# Finding the strain along [010] under uniaxial stress at which HfTi2WO8 (Cm) reaches a target density

Question: at which strain along [010] under uniaxial stress does the density of HfTi2WO8 (Cm) reach 5.99 g/cm³, within 0.01 g/cm³? Calculations with MACE-MPA-0 in MACE answer it. Runs are possible only at 0, +1.5, +3 and +4.5 %.

We start at +4.5 % and get 5.87 g/cm³. The value so far is too low. Since stretching a crystal usually lowers its density, the next run uses +1.5 %. It gives 5.95 g/cm³. By a straight line through the two latest runs, the target falls at about 0.0 %. The closest setting, 0 %, yields 5.98 g/cm³. With this result inside the tolerance, the search ends. It takes three runs in all.